The target is a mean nearest-neighbour distance of 2.6814 Å for Mg3As2 (Pn-3m). A deviation of up to 0.0040 Å is acceptable. We change the share of As replaced by Sb and calculate with r2SCAN in the unnamed plane-wave code. Keep in mind that only a few settings are available. They are 0, 25, 50, 75 and 100 %.

First we try 50 %. We obtain 2.7119 Å.

We are too high. A single run cannot show the right direction. The second run, at 100 %, gives 2.8660 Å.

This step made things worse. We try the opposite side instead, at 0 %. There we obtain 2.6687 Å.

Runs at 0 % and 50 % enclose the target. The next setting, 25 %, sits between them. It yields 2.6793 Å.

This result is within the tolerance. No more runs are needed.

One last step is an interpolation between the runs. By that estimate, exactly 2.6814 Å lies at about 26.6 %.